The mean nearest-neighbour distance of AlGa3Sb4 (Amm2) should come to 2.631 Å, within 0.001 Å. Runs with LDA in VASP search for the strain along [010] under uniaxial stress that gives it. Settings are limited to -2, -1, 0, +1 and +2 %.

The search starts at −2 %, which gives 2.612 Å. Stretching a crystal usually moves its atoms apart. With the current value too low, the next setting is 0 %, which yields 2.627 Å. A straight line through the last two runs reaches the target at about +0.5 %. The nearest available setting, +1 %, gives 2.631 Å. The result is within tolerance, which ends the search after three runs.

All runs described above, in the order they were made:

| strain (%) | mean nearest-neighbour distance (Å) |
|---|---|
| −2 | 2.612 |
| 0 | 2.627 |
| 1 | 2.631 |